# Search among point defects in crystals that contain mercury by defect formation energy

Sought is the one among 8 point defects in crystals that contain mercury whose defect formation energy equals 2.2 eV within 0.1 eV. Each candidate is calculated in turn with LDA using VASP.

The table below lists the maximum shift of a host atom of each candidate, taken from earlier calculations.

\begin{tabular}{lrrr}
\hline
candidate & crystal structure & defect & max. shift of a host atom (Å) \\
\hline
Cd5HgTe6 & P3m1 & Te-on-Cd antisite (site 2 of 5), cell of 36 atoms & 0.4 \\
CdHgTeSe & P3m1 & Hg-on-Cd antisite, cell of 36 atoms & 0.0 \\
CeHgO3 & R32 & Hg vacancy, cell of 29 atoms & 0.3 \\
Hg2SeS & P-4m2 & Se vacancy, cell of 31 atoms & 0.7 \\
MgZnCdHgTe4 & I-4 & Zn-on-Mg antisite, cell of 32 atoms & 0.1 \\
Zn3CdHg2Te6 & P3m1 & Cd-on-Hg antisite (site 2 of 2), cell of 36 atoms & 0.0 \\
MgHgSe2 & P3m1 & Se-on-Hg antisite, cell of 36 atoms & 0.1 \\
CdHgSeS & R3m & H interstitial, cell of 29 atoms & 0.7 \\
\hline
\end{tabular}

Guiding the choice is a trend seen in earlier results for point defects in crystals that contain mercury: a larger maximum shift of a host atom mostly goes with a higher defect formation energy. The search begins with the Hg-on-Cd antisite in CdHgTeSe, which gives 0.5 eV. Too low. Moving to a larger maximum shift of a host atom, the next choice is the Te-on-Cd antisite in Cd5HgTe6 (0.4 Å), which yields 2.2 eV. That is close enough to 2.2 eV, so the search stops after two runs.